**Candidates among crystals that contain fluorine with a prescribed effective hole mass**

We sought, among 12 crystals that contain fluorine, one with an effective hole mass of 1.67 mₑ, within 0.10 mₑ. The effective hole mass was calculated for one candidate at a time, using mBJ in VASP 6.6.1. Structural relaxation had been carried out beforehand with PBEsol. Earlier calculations provide the minimum direct gap for every candidate, as given below.

\begin{tabular}{lrr}
\hline
candidate & structure & minimum direct gap (eV) \\
\hline
CsAgF2 & P4/mmm & 4.814 \\
LiInH2F2 & R3m & 5.430 \\
RbBe2BO3F2 & R32 & 9.907 \\
InHF2 & P4/mmm & 6.051 \\
KBe2BO3F2 & R32 & 10.137 \\
LaSF & P4/nmm & 2.410 \\
BeCdF4 & Cmmm & 7.618 \\
IrF3 & R-3c & 2.614 \\
YOF & R-3m & 6.646 \\
Al2InF9 & P4/mmm & 8.865 \\
Pb2OF5 & C2/m & 2.189 \\
CsTlF2 & P4/mmm & 4.700 \\
\hline
\end{tabular}

In earlier results for crystals that contain fluorine, those with a larger minimum direct gap were mostly found to have a larger effective hole mass, and the candidates were selected accordingly. With CsAgF2 as the first candidate, the effective hole mass is 2.55 mₑ. With the value above the target, we turned to IrF3, whose minimum direct gap is smaller at 2.614 eV, giving 2.75 mₑ. Against the expected trend, IrF3 moved the result further from the target. Since the minimum direct gap does not account for everything, we continued. Being too high, the value calls for a smaller minimum direct gap. For Pb2OF5, with 2.189 eV, the result is 1.60 mₑ. This crystal is therefore the one sought, and the search ended after three runs.